### Target volume per atom for BaTiO3 (P4mm): search over biaxial strain in the (110) plane

This search targets a volume per atom of 13.18 Å³, within 0.04 Å³, for BaTiO3 (P4mm), varying the biaxial strain in the (110) plane. All runs use PBEsol in VASP 6.6.1. Runs can be performed at -2, -1, 0, +1 and +2 %, and at no other setting.

At 0 %, the first run yields 12.81 Å³.
It is known that stretching a crystal usually gives it more volume. As the value was too low, the search moved to +2 %, and the result was 13.20 Å³.
This lies within the tolerance of the target value, and the search ends here.
By interpolation between the runs, the value 13.18 Å³ corresponds to about +1.90 %.